At which biaxial strain in the (001) plane does the minimum direct gap of MgGa2O4 (spinel) come to 5.74 eV, to within 0.02 eV? We answer this question with PBE0@PBE calculations in GPAW 26.7.0. It should be mentioned that the crystal structures had been relaxed with LDA before these values were calculated. The admissible settings for a run are 0, +1.5, +3 and +4.5 %. No other values can be treated.

A first calculation at +4.5 % gives a value of 5.59 eV. The first run was placed at one end of the range of settings, and its result came out too low. Only settings on one side are left to try, so the search moves to +1.5 %, which gives 5.88 eV. A straight line through the last two runs reaches the target at about +2.9 %. The nearest available setting is +3 %, which gives 5.73 eV. This agrees with the target within the tolerance, and the search concludes.